We look for a crystal with a maximum zone-centre phonon frequency without LO shift of 691 cm⁻¹, allowing 30 cm⁻¹. There are 11 candidates, all crystals of space group R-3m. The calculations use MACE-MPA-0 in MACE, one candidate at a time. The table below gives the volume per atom for each candidate. The values come from earlier calculations.

```
candidate  volume per atom (Å³)
K2SrC2O6                 15.675
Ga6O                     21.234
NbMo3                    16.283
ZrCdN2                   13.265
TaNb3C4                  11.369
MgAg                     19.025
FeNi4Au2                 13.488
Y2Ga3N5                  11.690
KScO2                    14.147
ZrSn3S8                  24.154
Si5CN8                    8.264
```

For crystals of space group R-3m, those with a larger volume per atom mostly have a lower maximum zone-centre phonon frequency without LO shift. This guides the choice.

The first candidate is MgAg. Its maximum zone-centre phonon frequency without LO shift comes out as 214 cm⁻¹. Too low. Next is FeNi4Au2, whose volume per atom is smaller (13.488 Å³). The result is 262 cm⁻¹. The value is too low. A smaller volume per atom should help, so we try Si5CN8 (8.264 Å³). It gives 934 cm⁻¹. Linear estimate for the volume per atom: about 10.153 Å³. Nearest remaining candidate: TaNb3C4, with 11.369 Å³. Result: 673 cm⁻¹. This crystal fits. The search stops here.